### Search over the biaxial strain in the (001) plane for a specified mean nearest-neighbour distance in Ga5InN6 (Cm)

This workflow searches for the biaxial strain in the (001) plane that brings the mean nearest-neighbour distance of Ga5InN6 (Cm) to 1.9514 Å (tolerance 0.0006 Å). Each run is a PBEsol calculation in VASP. Only the settings -1, -0.5, 0, +0.5 and +1 % are available for runs in this workflow.

We start at 0 %, which gives 1.9553 Å. At this point the result is too high. It is known that stretching a crystal usually moves its atoms apart, so the search moves to -1 %, obtaining 1.9493 Å. A linear estimate from the last two results puts the target at roughly -0.65 %, so the next run is at -0.5 %. It gives 1.9518 Å. The result is close enough to 1.9514 Å, and the search stops here after three runs.